The search covers 10 crystals of three elements. Goal: an effective electron mass of 0.195 mₑ, within 0.010 mₑ. Each candidate is run separately with r2SCAN in GPAW. Candidates and their minimum direct gap, from earlier calculations:

```
candidate              minimum direct gap (eV)
LiBiSe2 (R-3m)                           1.373
ZnPbS2 (P3m1)                            1.817
ZnSnO3 (R3c)                             1.978
Sn2TeS3 (C2)                             1.868
NbFeBi (half-Heusler)                    1.497
Si7SnC8 (P3m1)                           2.954
Ga4As3P (Cm)                             1.240
Al4SbAs3 (P-43m)                         1.126
InTlS2 (R-3m)                            1.594
Rb2Pt3S4 (Fmmm)                          1.758
```

Earlier results for crystals of three elements show that a larger minimum direct gap mostly goes with a larger effective electron mass. This guides the choice.

First up: ZnSnO3. Result: 0.222 mₑ. To bring the value down, the next candidate has a smaller minimum direct gap: Sn2TeS3 (1.868 eV). It returns 0.350 mₑ. Minimum direct gap pointed one way, but the result for Sn2TeS3 went the other. The rule of thumb has limits. To bring the value down, the next candidate has a smaller minimum direct gap: NbFeBi (1.497 eV). It returns 0.358 mₑ. Against the tendency, NbFeBi landed further from the target. Clearly minimum direct gap alone does not decide. To bring the value down, the next candidate has a smaller minimum direct gap: Al4SbAs3 (1.126 eV). It returns 0.200 mₑ. That matches 0.195 mₑ within the tolerance, so this is the crystal.